The biaxial strain in the (001) plane at which WAs2 (C2/m) reaches the wanted volume per atom

The question was which biaxial strain in the (001) plane brings the volume per atom of WAs2 (C2/m) to 17.131 Å³, give or take 0.020 Å³. I answered it with r2SCAN runs in the unnamed code. We can only run it at -1, -0.5, 0, +0.5 and +1 %.

First I tried 0 %. The result was 17.012 Å³.

The value is too low. From physics, stretching a crystal usually gives it more volume. So the next run uses +0.5 %. The result is 17.126 Å³.

So +0.5 % does it, with 17.126 Å³. In total I needed two runs.